Task: find the biaxial strain in the (110) plane at which the density of EuPd2Ge2 (P4/nmm) reaches 8.60 g/cm³, within 0.01 g/cm³. Calculations with PBE in VASP 6.6.1 answer this. The available settings are -1.5, -0.75, 0, +0.75 and +1.5 %, and nothing in between can be run.

A first calculation at −1.5 % returns 8.72 g/cm³. The value so far is too high. Since stretching a crystal usually lowers its density, the next setting is −0.75 %. It gives 8.69 g/cm³.

By a linear estimate, the target lies near +1.50 %. The next run uses the nearest setting, +1.5 %, and returns 8.56 g/cm³. The last two results, joined by a straight line, point to about +0.81 %. At +0.75 %, the closest setting, the value is 8.60 g/cm³. Here the search ends, since the result is within the tolerance.